The task is to find the strain along [110] under uniaxial stress that gives AlAs (zinc blende) a mean nearest-neighbour distance of 2.445 Å. The result may differ from the target by 0.001 Å. Each run uses PBEsol in GPAW. Calculations are available only at -3.6, -2.4, -1.2 and 0 %.

The search starts at -1.2 %. The result is 2.453 Å. The current value is too high. From physics, stretching a crystal usually moves its atoms apart. The search therefore moves to -3.6 %. This run gives 2.437 Å. A linear estimate from the last two runs puts the target near -2.4 %. The closest setting that can be used is -2.4 %. The run there gives 2.445 Å. The result falls inside the tolerance. The search is complete.